The question here is at which biaxial strain in the (001) plane the minimum direct gap of LiF (rock salt) reaches 8.92 eV, within 0.02 eV, and calculations with PBEsol in Quantum ESPRESSO are used to answer it. The calculations, however, can be carried out only at the settings -1.6, -0.8, 0, +0.8 and +1.6 %, and the answer must therefore be sought among these values.

At −0.8 %, the starting point, the result is 9.21 eV.

The value so far lies above the target, but one run alone does not reveal the direction in which to move, so a second is made at −1.6 %, giving 9.28 eV.

The last two runs, joined by a straight line, suggest that the target is reached at about +2.51 %. We therefore take +1.6 %, the nearest setting, and obtain 8.93 eV.

The result falls within the tolerance of the target, and the search is complete after three runs.